### The formation energy of crystals that contain selenium and a search for a target value

This search covers 8 crystals that contain selenium. The target formation energy is −0.4356 eV/atom, with a tolerance of 0.0300 eV/atom. One candidate at a time is calculated with LDA, using SIESTA. The mean atomic mass of all candidates is already available. It is listed below.

```
candidate   structure  mean atomic mass (u)
SiSeS              Pc                  46.4
Ti2NbVSe8        Pmmm                  72.6
FeBi2Se4         R-3m                 112.8
Ca4Te3Se        Pm-3m                  77.8
HgSe         wurtzite                 139.8
AlCd2AgSe4      I-42m                  84.4
MoPbSe4          P3m1                 103.2
RbLi2PbSe4       I4mm                  77.8
```

We use a rule from earlier results for crystals that contain selenium. In these crystals, the formation energy mostly rises with the mean atomic mass. So a higher mean atomic mass points to a higher formation energy.

Ti2NbVSe8 is the first candidate. It gives a formation energy of −0.8274 eV/atom.

Since the result is too low, the next candidate has a higher mean atomic mass. It is MoPbSe4, whose mean atomic mass is 103.2 u. The calculation gives −0.1128 eV/atom.

A linear estimate suggests a mean atomic mass of about 89.4 u. No remaining candidate is closer to this than AlCd2AgSe4, at 84.4 u. The calculation gives −0.5375 eV/atom.

This search did not find a suitable crystal. For the target of −0.4356 eV/atom, the wanted mean atomic mass should lie between 84.4 u and 103.2 u. This range follows from the results so far and from the rule used in the search. No candidate still to be tried falls in it. The closest result in three runs was −0.5375 eV/atom, found for AlCd2AgSe4.